**Selection from crystals of space group P4/mmm by formation energy**

To find which of 12 crystals of space group P4/mmm reaches a formation energy of -1.0930 eV/atom within 0.1000 eV/atom, the formation energy is calculated for one candidate after another with PBE in Quantum ESPRESSO.

From earlier calculations, the mean nearest-neighbour distance values are as follows.

```
candidate	mean nearest-neighbour distance (Å)
BaHf2SnO6	2.256
Al2CuRh	2.595
LaYFe2O6	2.067
Cs2AgSbI6	3.225
LiAgF2	2.377
SrRu2PbO6	2.148
NaLiSc2Te4	2.926
SrSc2HfO6	2.141
HfAlNi6	2.529
BaNa4S2Br2	2.850
KLaTi2O6	2.113
MnFeCo6	2.497
```

Among crystals of space group P4/mmm, a larger mean nearest-neighbour distance mostly goes with a higher formation energy, according to earlier results. The search uses this.

1. The search starts with BaNa4S2Br2, which gives -1.4321 eV/atom.
2. To bring the value up, NaLiSc2Te4 is taken next, with a larger mean nearest-neighbour distance of 2.926 Å. It gives -1.0370 eV/atom.

It matches the target of -1.0930 eV/atom. Search complete after two runs.